**Finding the biaxial strain in the (100) plane that gives ZnH2SO5 (P-1) the wanted band gap**

At what biaxial strain in the (100) plane does ZnH2SO5 (P-1) reach a band gap of 7.32 eV, within 0.01 eV? To find out, I run calculations with mBJ in VASP. The crystal structures had been relaxed with r2SCAN before these calculations. The setup allows runs at -3.6, -2.4, -1.2 and 0 %, with no settings in between or beyond these.

The first run, at 0 %, gives 7.22 eV.

The value from the first run, taken at an end of the range, was too low. The settings left to try all lie on the same side of it. Of these, -2.4 % is next, with a result of 7.32 eV. That meets the target: at -2.4 % the value is 7.32 eV, close enough to 7.32 eV. The search took two runs.